Searching crystals that contain aluminium for a wanted effective electron mass

Our task is to find, among 11 crystals that contain aluminium, a crystal whose effective electron mass is 0.51 mₑ, within 0.04 mₑ. We use PBE in SIESTA 5.4.2 and calculate one candidate after another.

Earlier calculations give us the minimum direct gap of every candidate, listed here:

```
candidate,structure,minimum direct gap (eV)
Al4As3P,P-43m,1.42
Al2O3,C2/m,4.66
Al2In3P5,R3m,1.19
HfAl2PbO6,Imm2,3.38
ScAlO3,R-3c,3.93
Al5Sb2As2P,Cm,1.19
Al2In3As5,Cm,0.37
ScAl3N4,Cm,3.71
HfAl2PbO6,P4/mmm,3.00
YAlO3,cubic perovskite,3.45
CaHfAl2O6,R32,3.85
```

Here is a helpful pattern from earlier results: among crystals that contain aluminium, the minimum direct gap and the effective electron mass mostly rise together. So we let the minimum direct gap guide our choice. We start with ScAlO3. Its effective electron mass comes out as 2.07 mₑ. The value is above the target. We move to a smaller minimum direct gap and pick Al2In3As5, with 0.37 eV, which gives 0.03 mₑ. The value is below the target. We move to a larger minimum direct gap and pick Al4As3P, with 1.42 eV, which gives 0.31 mₑ. That is too low, so next we try a crystal with a larger minimum direct gap: HfAl2PbO6 (Imm2), whose minimum direct gap is 3.38 eV. It gives 1.14 mₑ. Since the result is too high, the next candidate should have a smaller minimum direct gap. We take HfAl2PbO6 (P4/mmm) (3.00 eV) and get 0.49 mₑ. That is the crystal we wanted. The search ends here.